Finding the biaxial strain in the (110) plane that gives Al4SbAs2P (I-4) its wanted mean nearest-neighbour distance

This search targets a mean nearest-neighbour distance of 2.4635 Å, within 0.0010 Å, for Al4SbAs2P (I-4). The variable is the biaxial strain in the (110) plane, and r2SCAN calculations in VASP supply each value. Runs are available at 0, +0.8, +1.6 and +2.4 % and at no other settings.

The search starts at 0 %, where the result is 2.4484 Å. The value so far is too low. Since stretching a crystal usually moves its atoms apart, the search moves to +0.8 %, which gives 2.4556 Å.

Drawing a straight line through the two latest results puts the target near +1.68 %. At +1.6 %, the closest setting on offer, the result is 2.4630 Å. With this result inside the tolerance, the search concludes.